Among 10 crystals of space group P-6m2, the task is to find a crystal whose minimum direct gap is 2.237 eV to within 0.100 eV. The minimum direct gap is calculated with PBEsol+D3(BJ), in SIESTA 5.4.2, candidate by candidate.

Listed below is the mean atomic mass of each candidate, known beforehand.

```
candidate  mean atomic mass (u)
Cd2BrCl3                   68.5
RbCdCO3F                   39.6
Ga2TeSe                    86.5
Ca2BrCl3                   44.4
CsCdCO3F                   46.3
Zn2BrCl3                   52.8
Cd2SeS                     84.0
KCdCO3F                    32.9
NaCdCO3F                   30.6
Mg2BrCl3                   39.1
```

Earlier results for crystals of space group P-6m2 show that those with a higher mean atomic mass mostly have a smaller minimum direct gap, which guides the choice. A first calculation, for Ga2TeSe, gives 0.192 eV. The result falls short, so a lower mean atomic mass is tried: Zn2BrCl3, at 52.8 u, gives 0.714 eV. As the value is below the target, NaCdCO3F is chosen next for its lower mean atomic mass of 30.6 u. It yields 2.270 eV. The search ends with this crystal, which meets the target after three runs.